Target: a minimum direct gap of 2.63 eV, within 0.20 eV. Candidates: 16 crystals of three elements. I calculate them one by one with r2SCAN+D3(BJ), in GPAW. All structures had been relaxed with PBE first. Known mean atomic mass for all candidates:

| candidate | structure | mean atomic mass (u) |
|---|---|---|
| AlGa2As3 | Imm2 | 65 |
| BaSrF4 | P4/mmm | 50 |
| CsPbCl3 | cubic perovskite | 89 |
| NaCuO | P4/mmm | 34 |
| AlGa3O6 | Cm | 33 |
| KNaO | half-Heusler | 26 |
| ZnSnCl6 | R-3 | 50 |
| GaAlSb2 | P3m1 | 85 |
| BaLiBi | P-62m | 118 |
| ZnCd3S4 | P-43m | 66 |
| ZnHgS2 | P3m1 | 83 |
| Ga6As5P | Cm | 69 |
| Si7SnC8 | P3m1 | 26 |
| Al3SbAs2 | P3m1 | 59 |
| Zn3CdTe4 | P3m1 | 102 |
| SrMgF4 | P4/mmm | 31 |

Earlier results for crystals of three elements show that those with a higher mean atomic mass mostly have a smaller minimum direct gap. I use this to choose candidates.

The first calculation, for ZnSnCl6, gives 2.16 eV. Below target. The next choice is NaCuO, with a lower mean atomic mass of 34 u, giving 1.69 eV. Against expectation, NaCuO ends up further from the target. Other things besides the mean atomic mass matter. I carry on. As the result was below the target, the next candidate needed a lower mean atomic mass. Si7SnC8, with 26 u, gave 2.74 eV. That matches 2.63 eV, so the search ends here.